Tuning the mean nearest-neighbour distance of NiPd (Pmmn) by thickness of a film with (001) faces

The thickness of a film with (001) faces is varied until the calculated mean nearest-neighbour distance of NiPd (Pmmn) comes within 0.0020 Å of 2.5199 Å. All runs use EAM in LAMMPS. Calculations can be carried out only at the following settings: 5.4, 10.8, 16.2 and 21.6 Å.

A first calculation at 10.8 Å gives a value of 2.5456 Å. This value is too high, and a single run does not show which way to go. A second run is therefore made at 16.2 Å, giving 2.5537 Å.

The previous step took the value away from the target. On the other side, at 5.4 Å, the result is 2.5186 Å. This result lies within the tolerance, and the search ended.